The question here is which of 10 crystals of space group P-43m has a lattice parameter a of 5.2947 Å, to within 0.0600 Å. I calculated the lattice parameter a of the candidates one after another with CHGNet 0.3.0, using the chgnet package.

I list below the mean atomic mass of each candidate, which is known in advance.

| candidate | mean atomic mass (u) |
|---|---|
| ZnCu3S4 | 48.03 |
| Ga3InAs4 | 77.96 |
| Si3Ge4Sn | 61.69 |
| ZnCd3Te4 | 114.13 |
| Ga4PN3 | 43.99 |
| Si3Ge5 | 55.93 |
| In4SbAs3 | 100.73 |
| In4AsN3 | 72.03 |
| Ga3AlN4 | 36.52 |
| Mg3ZnS4 | 33.32 |

Among crystals of space group P-43m, a higher mean atomic mass has in earlier calculations mostly gone together with a larger lattice parameter a, and I relied on this to choose the next candidate.

The first candidate was Si3Ge4Sn, for which I obtained a lattice parameter a of 5.7532 Å. The result lies above the target, which calls for a lower mean atomic mass. I took Ga4PN3, at 43.99 u, and its calculation gave 4.8535 Å. Drawing a straight line through the two most recent points, I expect the target at a mean atomic mass of roughly 52.67 u. I therefore calculated Si3Ge5, whose mean atomic mass of 55.93 u is the closest left, and obtained 5.6536 Å. A straight line through the last two results puts the target at a mean atomic mass of about 50.57 u. Of the remaining candidates, ZnCu3S4 comes closest, at 48.03 u, and it gave 5.2706 Å. The crystal thus meets the criterion, and the search was complete after four runs.